## Setting the volume per atom of CuSn (NiAs type) by adjusting the strain along [0001] under uniaxial stress

Question: at which strain along [0001] under uniaxial stress does the volume per atom of CuSn (NiAs type) reach 17.60 Å³, within 0.02 Å³? Calculations with LDA in SIESTA answer it. We can run at -4.5, -3, -1.5 and 0 % only.

Starting at 0 % gives 17.71 Å³. The current result is too high. This points to −1.5 %, because stretching a crystal usually gives it more volume, and the run at −1.5 % gives 17.61 Å³. That is close enough to the target of 17.60 Å³, and the search stops after two runs.